Our task is to find the biaxial strain in the (100) plane at which ReMoO6 (Cmmm) has an in-plane stress of 4.72 GPa, within 0.60 GPa. Calculations with PBE, run in the unnamed code, will answer it. We can carry out runs at -1.5, -0.75, +0.75 and +1.5 % and at no other settings.

We begin at −1.5 % and obtain −7.31 GPa. So far the value is too low. Physics gives a clear hint here: more stretching needs more tensile stress. Following that hint, we move to +0.75 % and obtain 3.31 GPa. The result has moved towards the target without reaching it, so we go further, to +1.5 %, and find 6.39 GPa. The search ends without a match. Of the two neighbouring settings +0.75 % and +1.5 %, whose results enclose 4.72 GPa, +0.75 % comes closest with 3.31 GPa, though still outside the tolerance. If we draw a straight line between the two results, it meets the target at about +1.09 %.